# Finding the biaxial strain in the (0001) plane that gives PtSn3Se8 (P-3m1) a prescribed density

Calculations with r2SCAN+rVV10 in VASP 6.6.1 are used to determine the biaxial strain in the (0001) plane at which the density of PtSn3Se8 (P-3m1) equals 6.504 g/cm³, within 0.008 g/cm³. Calculations can be carried out at the following settings only: -1.6, -0.8, 0, +0.8 and +1.6 %.

The search is begun at +1.6 %, where 6.452 g/cm³ is found.

The next setting is fixed by the observation that stretching a crystal usually lowers its density. As the present value is too low, the run is made at +0.8 %. It gives 6.485 g/cm³.

The linear estimate from the last two runs is about +0.34 %. Since 0 % is the nearest available setting, it is chosen, and it gives 6.524 g/cm³.

No setting meets the tolerance. The neighbouring settings 0 % and +0.8 % give results on either side of 6.504 g/cm³, and the nearer of them, from +0.8 %, is 6.485 g/cm³. Linear interpolation between the two places the target at about +0.41 %.